This search addresses the strain along [100] under uniaxial stress at which ThGeSe (I4/mmm) attains a volume per atom of 24.371 Å³ (tolerance 0.030 Å³), using the unnamed plane-wave code at the r2SCAN level. No settings other than -2.4, -1.2, 0, +1.2 and +2.4 % were available for the calculations.

The first run, at 0 %, gives 24.247 Å³. Because stretching a crystal usually gives it more volume and the current value was too low, +1.2 % was chosen for the next run, giving 24.388 Å³. With this value, the target of 24.371 Å³ is reached within the tolerance after two runs, and the search was stopped.